**Matching a target formation energy among crystals that contain lithium**

To find which of 11 crystals that contain lithium came to a formation energy of −2.60 eV/atom, within 0.07 eV/atom, candidates were calculated singly in MACE with MACE-MPA-0.

Values of volume per atom from earlier calculations were available for all candidates and are given below.

| candidate | volume per atom (Å³) |
|---|---|
| KLiNb2O6 (R3m) | 13.4 |
| Li2ZnGe2O6 (P2) | 14.6 |
| Ba2NaLiPd2H6 (P-3m1) | 15.5 |
| Li5PO (F-43m) | 15.2 |
| Li12BiSb3 (Pm-3m) | 18.0 |
| NaLiCu2O2 (Immm) | 14.1 |
| LiCuBi2S6 (R3) | 21.7 |
| Ca2Li2SbAs (Pmm2) | 23.7 |
| Li2Si (R-3m) | 17.0 |
| LiScS2 (P-6m2) | 21.2 |
| Li2SnPbO4 (P-6m2) | 14.6 |

Among crystals that contain lithium, a larger volume per atom had mostly gone with a higher formation energy in earlier results. The choice was guided by this.

For the first candidate, Li12BiSb3, the result was −0.61 eV/atom. To bring the value down, NaLiCu2O2 was calculated next, its volume per atom being 14.1 Å³ and thus smaller. The result was −1.15 eV/atom. The value lay above the target, so KLiNb2O6, with a smaller volume per atom (13.4 Å³), followed. It gave −2.58 eV/atom. This was the crystal sought, and the search ended after three runs.